## Search over thickness of a film with (110) faces for a chosen minimum direct gap of CdF2 (fluorite)

For CdF2 (fluorite), the thickness of a film with (110) faces that gives a minimum direct gap of 2.986 eV, within 0.008 eV, is sought with PBEsol calculations in GPAW. Only the settings 3.8, 9.5, 15.2 and 21 Å are available for runs.

The search starts at 9.5 Å and gets 3.018 eV. One run cannot tell which way lowers the value. A run at 3.8 Å gives 3.338 eV. The value moved away from the target, so the search turns to 15.2 Å: 3.000 eV. Not far enough yet. Continuing to 21 Å gives 2.981 eV. The result lies within tolerance, and the search is complete after four runs.